Which of 9 crystals that contain arsenic has a minimum direct gap of 1.20 eV, to within 0.04 eV? We calculate the minimum direct gap with TPSS in VASP, one candidate at a time. The crystal structures had been relaxed beforehand with a different method, PBEsol. The table below gives the known mean atomic mass of each candidate.

| candidate | mean atomic mass (u) |
|---|---|
| Al4As3P (Pmm2) | 45 |
| Al2GaAs3 (I-4m2) | 58 |
| GaAl3As4 (R3m) | 56 |
| KZnAs (P6_3mc) | 60 |
| LaAs3O8 (Cm) | 41 |
| Al3InAs4 (R3m) | 62 |
| GaInAsP (Pmm2) | 73 |
| Al4In4Sb5As3 (Pmm2) | 88 |
| Ga3AlAs4 (P3m1) | 67 |

We choose with a rule drawn from earlier results for crystals that contain arsenic: a higher mean atomic mass mostly means a smaller minimum direct gap.

For the first candidate, Ga3AlAs4, the calculation gives 0.73 eV. Too low. The next candidate, Al2GaAs3, has a lower mean atomic mass (58 u) and gives 1.42 eV. That is too high, so next we take a crystal with a higher mean atomic mass: Al3InAs4, whose mean atomic mass is 62 u. It gives 1.19 eV. Since the result lies within the tolerance, this is the crystal sought and no further candidates need checking.